### Which strain along [110] under uniaxial stress gives ZrCu (CsCl type) the wanted uniaxial stress

The aim is the strain along [110] under uniaxial stress at which the uniaxial stress of ZrCu (CsCl type) comes to -2.895 GPa, within 0.300 GPa. The runs use EAM in LAMMPS 22 Jul 2025. The accessible settings are limited to -1.6, -0.8, +0.8 and +1.6 %.

A first calculation at +0.8 % returns 1.279 GPa.

So far the result is too high. Because more stretching needs more tensile stress, the search moves to -0.8 %. The result there is -1.356 GPa.

The linear estimate from the last two runs is about -1.73 %. The closest setting available is -1.6 %, which gives -2.823 GPa.

The value falls within the tolerance, and no further runs are needed.